# Finding a crystal with a chosen c-axis lattice thermal conductivity at 300 K among crystals that contain barium

Calculations with PBEsol in VASP 6.6.1 are used to find, among 10 crystals that contain barium, one whose c-axis lattice thermal conductivity at 300 K is 1.6 W/(m K) within 0.2 W/(m K). Candidates are taken one at a time.

Each candidate is listed below together with its mean atomic mass, which is already known.

| candidate | mean atomic mass (u) |
|---|---|
| BaMg2AsP (P3m1) | 58 |
| Ba2ZrTiO6 (P4mm) | 51 |
| BaSb2O6 (P-31m) | 53 |
| Ba2PCl (R-3m) | 85 |
| Ba3HfSn2O9 (P-3m1) | 65 |
| BaLiAs (P-6m2) | 73 |
| BaMg2As2 (P-3m1) | 67 |
| Ba2CuClO2 (R-3m) | 68 |
| BaCaLi2Bi2 (P-3m1) | 102 |
| BaSe3 (P-42_1m) | 94 |

Earlier results for crystals that contain barium show that those with a higher mean atomic mass mostly have a lower c-axis lattice thermal conductivity at 300 K. This trend, which holds for crystals that contain barium, guides the choice of candidates. The search starts with BaMg2As2, which gives 5.0 W/(m K). Since the result exceeds the target, BaCaLi2Bi2 is chosen next for its higher mean atomic mass of 102 u. Its value is 1.7 W/(m K). This is the crystal sought, as its value is close enough to 1.6 W/(m K).